## Finding the share of As replaced by N that gives Al2Ga3InAs6 (P31m) a chosen lattice parameter a

Our goal: tune the share of As replaced by N until the lattice parameter a of Al2Ga3InAs6 (P31m) comes to 6.9866 Å, to within 0.0700 Å. Each run is a PBEsol calculation done in the unnamed code. Keep in mind that runs are possible only at 0, 33.3, 66.7, 83.3 and 100 %, and at no other setting.

Starting at 100 %, we get 5.5690 Å. Starting at the edge of the available settings gave a value below what we want. Nothing lies past that edge, so the search can only continue inward, with 66.7 %. That run gives 6.0008 Å. Closer, but not there yet. Going further, to 33.3 %, gives 6.4840 Å. We keep going in the same direction, to 0 %, since the last step didn't reach the target. The result is 6.9982 Å. That is within the tolerance, and the search stops after four runs. If we interpolate between the runs, we would hit exactly 6.9866 Å at about 0.8 %.